We sought which of 12 crystals of space group I4/mmm has a Debye temperature of 399 K, within 20 K, calculating the Debye temperature one candidate at a time with PBE in the unnamed code.

Table entries below give the mean nearest-neighbour distance of each candidate as known from earlier calculations.

```
candidate   mean nearest-neighbour distance (Å)
MnSi2                                     2.427
Ti2N2O                                    1.894
Ca                                        3.899
Rb2NiO2                                   2.181
Ba3Sn2O7                                  2.255
Pt5Rh3                                    2.770
Cs2Pb2IBr5                                3.270
Ba2Hf2S5O                                 2.560
LiAgO                                     1.999
MgIn3                                     3.257
BaO2                                      1.900
Co2Au                                     2.506
```

In earlier results for crystals of space group I4/mmm, crystals with a larger mean nearest-neighbour distance mostly had a lower Debye temperature, which guides the selection here.

Calculated first, Ti2N2O has a Debye temperature of 512 K. Being too high, this led us to a candidate with a larger mean nearest-neighbour distance, namely Ba3Sn2O7 (2.255 Å), for which the calculation gives 402 K. As this value agrees with 399 K within the tolerance, this is the crystal sought, and the search ends here.